### Heat capacity at 300 K of BN (zinc blende) as a function of share of N replaced by As

Target: a heat capacity at 300 K of 7.6 J/(K·mol of atoms) for BN (zinc blende), to within 0.5 J/(K·mol of atoms). Variable: share of N replaced by As. Calculations: LDA, VASP 6.6.1. Calculations are available only at 0, 25, 50, 75 and 100 %.

At 100 %, the calculation yields 17.0 J/(K·mol of atoms).

Run 1 was placed at a boundary setting and returned a value above the target. All remaining candidates lie on one side of it. The next run, at 50 %, returned 14.7 J/(K·mol of atoms).

The target has not yet been reached in this direction. At 0 %, further on, the value is 7.9 J/(K·mol of atoms).

This satisfies the tolerance for the target value 7.6 J/(K·mol of atoms), and the search ends after three runs.

The table below gives every run in chronological order.

```
share replaced (%)  isobaric heat capacity at 300 K (J/(K·mol of atoms))
100                                                                 17.0
50                                                                  14.7
0                                                                    7.9
```